**Screening crystals of space group P-43m that contain sulfur for a target band gap**

This search goes through 10 crystals of space group P-43m that contain sulfur, calculating the band gap of each in turn with GLLB-SC in GPAW, until one reaches 2.6 eV within 0.1 eV. All crystal structures had been relaxed with PBEsol before these calculations.

Known values of mean atomic mass for the candidates are as follows.

```
candidate,mean atomic mass (u)
Cd4SeS3,78
Zn4SeS3,55
Zn4Te3S,85
Zn4TeS3,61
Mg3ZnS4,33
Be4SeS3,26
Be4Se3S,38
Cd4Te3S,108
MgZn3S4,44
Mg3CdS4,39
```

The choice is guided by earlier results for crystals of space group P-43m that contain sulfur: where the mean atomic mass is higher, the band gap is mostly smaller.

1. For Be4Se3S, the first candidate, the band gap is 4.1 eV.
2. Since the result exceeds the target, Zn4TeS3 follows, with a higher mean atomic mass of 61 u, and yields 2.4 eV.
3. Drawing a straight line through the last two points suggests a mean atomic mass of roughly 58 u, so Zn4SeS3 (55 u) is next. It gives 3.3 eV.

Between 55 u and 61 u is where the mean atomic mass of the wanted crystal should lie, judging by the results so far and the rule used for the search. No untried candidate lies in that range, so the search ends without a result. The closest value, 2.4 eV, belongs to Zn4TeS3.